# GeBiSbSe4 (I-4m2): finding the pressure that gives the wanted mean nearest-neighbour distance

Here we look for a pressure that brings the mean nearest-neighbour distance of GeBiSbSe4 (I-4m2) to 2.787 Å. The tolerance is 0.006 Å. The runs use LDA in SIESTA. Pick from 0, 2, 4 and 8 GPa. Those are the only settings we can run.

We start at 0 GPa. The result is 2.820 Å.

The last value was too high. Since pressure usually brings the atoms closer together, the right move is toward 4 GPa. The result there is 2.756 Å.

The linear estimate from the last two runs is about 2.1 GPa. The nearest setting is 2 GPa. There we get 2.785 Å.

Good, that is within the tolerance. No more runs are needed.